This section identifies which of 8 crystals of space group C2 has a reflectance at 589 nm of 37 %, within 2 %. We calculated candidates one by one with r2SCAN in VASP.

The candidates and their band gap, taken from earlier calculations, are given below.

```
candidate    band gap (eV)
Sc2In2N3F3            2.14
Cu3Au2Sn              0.00
CaAgAuSiS4            1.13
Sc2In2P3F3            0.73
Cu4AuSn               0.00
Sc2In2As3F3           0.52
CuAsN2                0.00
Sc2In2Sb3F3           0.00
```

For crystals of space group C2, earlier results show that the reflectance at 589 nm is mostly lower where the band gap is larger. The search made use of this. For Cu4AuSn, the first candidate, the reflectance at 589 nm is 71 %. The result exceeds the target. CaAgAuSiS4, with its larger band gap of 1.13 eV, gives 21 %. The linear estimate for the band gap is 0.77 eV. Among those left, Sc2In2P3F3 is closest, at 0.73 eV. Its value is 33 %. A linear estimate places the target near a band gap of 0.60 eV. The closest remaining candidate is Sc2In2As3F3, with 0.52 eV, which gives 37 %. It is therefore the crystal we were looking for. The search took four runs.